For LiZnP (half-Heusler), an electronic permittivity of 10.059 is wanted, within 0.005. The strain along [110] under uniaxial stress that gives it is found from PBEsol calculations in VASP 6.6.1. The runs are limited to 0, +0.75, +1.5 and +2.25 %.

At +2.25 %, a first value of 10.098 is obtained.

Too high a value was returned by the first run. That run had been made at an extreme setting. For this reason the remaining candidates all lie on one side, and +1.5 % is taken next. The result is 10.057.

The tolerance is met, so no further runs are needed.